Question: what biaxial strain in the (100) plane gives NbCoRu (Imma) a density of 9.98 g/cm³, within 0.02 g/cm³? The runs below use PBEsol as implemented in the unnamed plane-wave code. Available settings: -2, -1, 0, +1 and +2 %. Calculations at other settings are not possible.

Run one, at -1 %: 10.32 g/cm³. The value so far is too high. Since stretching a crystal usually lowers its density, I moved to +1 %, which gives 10.09 g/cm³. Drawing a straight line through the last two results puts the target near +2.0 %. At +2 %, the nearest setting, I obtain 9.98 g/cm³. This meets the target within the tolerance, which ends the search after three runs.